## Selecting from single layers on the basis of electron affinity

Here 12 single layers are searched for an electron affinity of 4.962 eV, within 0.060 eV, with one candidate at a time calculated by PBEsol in PySCF. All structures had first been relaxed with r2SCAN.

Earlier calculations provide the band gap for every candidate, as collected in the following table.

```
candidate      band gap (eV)
Sb2AsPSe8                0.5
Pt2SnTe6                 0.4
Pt2SnS6                  1.6
Sb2AsPO8                 3.7
WTe2                     1.0
Pd2Pt2TeSe4S3            1.3
BiSbTe2Se                0.7
HfSnS4                   0.3
Zr2Se3S                  0.5
Pt2SnSe6                 1.1
Sb2AsPS8                 0.9
Hf4Te3SeS4               0.2
```

For single layers, earlier results indicate that the electron affinity is mostly smaller where the band gap is larger. The search uses this as a guide.

The first candidate is Pt2SnTe6, and its electron affinity comes out as 4.375 eV. The value falls short, so the choice falls on a smaller band gap: Hf4Te3SeS4 (0.2 eV) yields 4.930 eV. The crystal thus meets the target within the tolerance, and the search ended.